The search covers 12 crystals that contain silicon, with a formation energy of -0.617 eV/atom, within 0.060 eV/atom, as the aim. One candidate at a time is calculated with revPBE+D3(BJ) in CP2K 2026.2.

Earlier calculations give the volume per atom of each candidate, as listed in the table below.

```
candidate,volume per atom (Å³)
ZnSiN2 (P3m1),10.354
SiGe5N8 (Pm),12.082
Si3Ge2PbC2 (P3m1),17.249
SiPbAs2 (R3m),27.320
CaSi2Ge2 (P-3m1),20.000
Si4GeSnC4 (R3m),12.781
Si2PbN4 (Cc),11.737
Si5Sn2C (Cmm2),19.771
Si3Ge3N8 (Pm),11.330
Si2GeN4 (P2_1/m),10.978
Si3N4 (P6_3/m),10.292
MgSiO3 (C2/m),10.106
```

Among crystals that contain silicon, a larger volume per atom has mostly come with a higher formation energy in earlier results, which guides the selection.

1. Starting with Si2GeN4, the result is -0.799 eV/atom.
2. The result is too low, which points to a larger volume per atom. The next candidate is therefore SiGe5N8, with a volume per atom of 12.082 Å³, and it gives -0.245 eV/atom.
3. The last two results, joined by a straight line, point to a volume per atom of about 11.341 Å³. Of the remaining crystals, Si3Ge3N8, with 11.330 Å³, is closest and gives -0.608 eV/atom.

The crystal sought is thus found, its value meeting the target of -0.617 eV/atom within the tolerance.